The aim is to find the thickness of a film with (010) faces that gives HfTiN (Cmmm) a surface energy of 2.46 J/m², to within 0.01 J/m². Runs with PBE in VASP settle the question. Runs are available only at the following settings: 3.8, 7.5, 11.3 and 15.1 Å.

The search starts at 7.5 Å, which gives 2.55 J/m².

That is too high. One run does not show which way to go, so a second run follows at 15.1 Å. It gives 2.58 J/m².

The step went in the wrong direction, so the search turns around to 3.8 Å, which gives 2.46 J/m².

That falls within the tolerance, which completes the search in three runs.